### Setting the thickness of a film with (110) faces for a target electron affinity in In2PN (Pmc2_1)

Which thickness of a film with (110) faces brings the electron affinity of In2PN (Pmc2_1) to 4.587 eV, give or take 0.030 eV? Runs with PBEsol in VASP settle it. The available runs cover 6.6, 10, 13.3 and 16.6 Å and nothing in between.

We start at 6.6 Å and obtain 4.316 eV. With the first run at an extreme setting already falling short, the search can move in one direction only. It continues with 13.3 Å and obtains 4.731 eV. The results at 6.6 Å and 13.3 Å bracket the target. A run at 10 Å, between them, yields 4.570 eV. This lies close enough to the target to end the search.